Calculations with Stillinger-Weber, performed in LAMMPS, are used to determine the pressure at which Zn2Cd3HgTe6 (P3m1) attains a change in volume per atom of -10.01 %, to within 0.40 %. The set of settings at which calculations were possible is limited to 1.5, 3, 4.5 and 6 GPa.

At 3 GPa, the initial run yields -5.58 %. Being too high, the first value calls for a second run, since the appropriate direction cannot be inferred from one result. At 1.5 GPa, the value is -2.98 %. A linear estimate from the last two runs places the target near 5.6 GPa. The closest setting that can be used is 6 GPa, and there the value is -10.16 %. With this result inside the tolerance, the search is complete after three runs.